Looking through crystals that contain calcium for a given band gap

Which of 10 crystals that contain calcium has a band gap of 2.264 eV, within 0.300 eV? We calculate the band gap for one candidate at a time with vdW-DF2 in SIESTA. The calculations start from structures that had already been relaxed with PBEsol. The table below lists the known mean atomic mass of each candidate.

```
candidate               mean atomic mass (u)
SrCaScGeO6 (F-43m)                      34.1
CaLiAlF6 (P312)                         20.9
CaMgO2 (P3m1)                           24.1
SrCaScTcO6 (F-43m)                      36.6
BaCaNb2O6 (P4/mmm)                      45.9
CaZnO2 (Pmmn)                           34.4
Ba2CaNb4PbO12 (I4/mmm)                  54.3
CaHfCu10 (P6/mmm)                       71.2
SrCaTi2O6 (I-42m)                       31.9
CaLiAlF6 (P-31c)                        20.9
```

Previous results for crystals that contain calcium point to a simple trend, in which those with a higher mean atomic mass mostly have a smaller band gap. The choice of candidates follows this trend. The first candidate is SrCaScGeO6, and its band gap comes out as 0.000 eV. The value is too low. CaMgO2 has a lower mean atomic mass, namely 24.1 u, so it comes next, giving 2.708 eV. To bring the result down, we choose SrCaTi2O6, whose mean atomic mass is higher at 31.9 u. The calculation gives 2.268 eV. With this result inside the tolerance, the search has found its crystal after three runs.